**The minimum direct gap of crystals of four elements: looking for a target value**

The target is a minimum direct gap of 1.4 eV, within 0.1 eV, among 8 crystals of four elements. Calculations with PBEsol+D3(BJ) in GPAW were done for one candidate at a time. Before these calculations, the structures were relaxed using a different method, PBEsol.

The mean atomic mass was already available for all the candidates and is listed below.

| candidate | structure | mean atomic mass (u) |
|---|---|---|
| Ga8SbAs6P | Pmm2 | 72.50 |
| Al3GaB2As6 | P31m | 51.82 |
| Al3GaB2P6 | P31m | 29.84 |
| Al2Ga2As3P | Cm | 56.14 |
| ZnCdSnTe3 | P3m1 | 113.22 |
| Al3GaB2N6 | P31m | 21.36 |
| AlIn2SbP2 | Imm2 | 73.39 |
| Mg3Zn4CdO8 | Pm | 35.93 |

In earlier results for crystals of four elements, the mean atomic mass and the minimum direct gap mostly move in opposite directions, with a higher mean atomic mass going with a smaller minimum direct gap, and this guided the choice.

The search started with Ga8SbAs6P, giving a minimum direct gap of 0.4 eV. Since the result is too low, I moved to Al2Ga2As3P, whose mean atomic mass is lower at 56.14 u, and this gives 1.0 eV. The last two results give a linear estimate of about 45.23 u for the mean atomic mass. Among those left, Al3GaB2As6 comes nearest at 51.82 u, and its result is 0.5 eV. The result for Al3GaB2As6 moved away from the target, against the rule of thumb, so the mean atomic mass is clearly not all that matters. The search continues below. Since the result is too low, I moved to Al3GaB2P6, whose mean atomic mass is lower at 29.84 u, and this gives 1.3 eV. This is close enough to 1.4 eV to meet the tolerance, so this crystal is the one that was wanted.